Determination of the share of Cu replaced by Au that yields a prescribed density in ScCuSi (P-62m)

Calculations with PBE in VASP are used to find the share of Cu replaced by Au for which ScCuSi (P-62m) attains a density of 7.501 g/cm³, to within 0.200 g/cm³. The settings considered here are restricted to 0, 33.3, 66.7 and 100 %.

Starting at 0 %, the calculation gives 4.819 g/cm³.

The first calculation used the setting at one end of the range and gave a value below the target. The search was accordingly restricted to the remaining side, where 33.3 % yielded 6.143 g/cm³.

A linear estimate from the last two runs places the target near 67 %. The closest setting available is 66.7 %, and it yields 7.364 g/cm³.

The result is therefore sufficiently close to the target of 7.501 g/cm³, and no further runs were needed.